This search concerns TaNb3As2N2 (Cm) and its lattice parameter c. The target is 6.5122 Å, with a tolerance of 0.0020 Å. The setting to vary is the pressure, and the runs use PBEsol in VASP. Runs can be carried out at 0, 1.5, 3 and 4.5 GPa and at no other settings.

The first run is at 3 GPa. It gives 6.5229 Å.
At this point the value is too high. The relevant fact is that pressure usually shortens the lattice parameters. This points to 4.5 GPa as the next setting. The run gives 6.5120 Å.
The result lies within the tolerance. The search took two runs in total.